**Step by step: reaching a chosen minimum optical phonon frequency in Sc3InN (Pm-3m) by changing the biaxial strain in the (001) plane**

Our question is simple to state: what biaxial strain in the (001) plane brings the minimum optical phonon frequency of Sc3InN (Pm-3m) to 159.33 cm⁻¹, to within 0.40 cm⁻¹? Calculations with PBEsol in VASP will tell us. Runs are available at -4.5, -3, -1.5 and 0 % and at no other settings.

A first calculation at 0 % yields 152.88 cm⁻¹.

The value from the first run, made at the end of the range, is too low. The remaining settings all lie on one side, so -3 % comes next. It yields 159.14 cm⁻¹. That result is close enough to 159.33 cm⁻¹, and we can stop.